Which of 15 crystals of two elements has a minimum direct gap of 2.849 eV, within 0.100 eV? The minimum direct gap is calculated for one candidate at a time, with LDA in PySCF. Structural relaxation was done beforehand, with r2SCAN.

Each candidate is listed here with its mean atomic mass, which needs no new calculation.

| candidate | structure | mean atomic mass (u) |
|---|---|---|
| SiC | wurtzite | 20 |
| GeO2 | I-42d | 35 |
| OsAs2 | Pnnm | 113 |
| SiC | P3m1 | 20 |
| SiO2 | P3_221 | 20 |
| TlI | CsCl type | 166 |
| B6Sb | R-3m | 27 |
| BaO | rock salt | 77 |
| CdSe | zinc blende | 96 |
| Si3N4 | Fd-3m | 20 |
| AlN | wurtzite | 20 |
| Si3N4 | P6_3/m | 20 |
| GaN | rock salt | 42 |
| GaN | NiAs type | 42 |
| SrH2 | fluorite | 30 |

Among crystals of two elements, a higher mean atomic mass mostly goes with a smaller minimum direct gap, according to earlier results. The search uses this to choose the next candidate.

1. Calculating Si3N4 (Fd-3m) first gives a minimum direct gap of 3.296 eV.
2. Too high. A higher mean atomic mass should help, so GeO2 (35 u) comes next and yields 4.012 eV.
3. For GeO2, the result moved away from the target. This shows that the mean atomic mass is not the whole story. The search goes on from here. To bring the value down, the search moves to a higher mean atomic mass. With 96 u, CdSe is chosen, and it gives 0.280 eV.
4. Too low. A lower mean atomic mass should help, so GaN (rock salt) (42 u) comes next and yields 2.803 eV.

The result is close enough to 2.849 eV, so this crystal is the one the search was looking for.